The search covers 10 crystals that contain cobalt for a mean nearest-neighbour distance of 2.65 Å ± 0.01 Å. Each candidate is calculated separately with PBE in VASP.

Each candidate's mean atomic mass is known in advance:

| candidate | structure | mean atomic mass (u) |
|---|---|---|
| Al2Co | I4/mmm | 38 |
| CoAgO2 | P6_3mc | 50 |
| Ta2CoMo | Heusler | 129 |
| CoCu2Mo | Amm2 | 70 |
| CoPtSeS | P-6m2 | 91 |
| Al13CdCo2 | Amm2 | 36 |
| TaCo2 | P6_3/mmc | 100 |
| CoNiW2 | Pmmm | 121 |
| ScCo3P2 | P6/mmm | 47 |
| Co3Pt3Mo2 | P-4m2 | 119 |

For crystals that contain cobalt, earlier results link a higher mean atomic mass to a larger mean nearest-neighbour distance in most cases. This trend guides which candidate comes next.

CoPtSeS is calculated first and gives 2.50 Å.

The result is below target. Next is Co3Pt3Mo2, with a higher mean atomic mass of 119 u, giving 2.65 Å.

The target is met within the tolerance, and this crystal ends the search.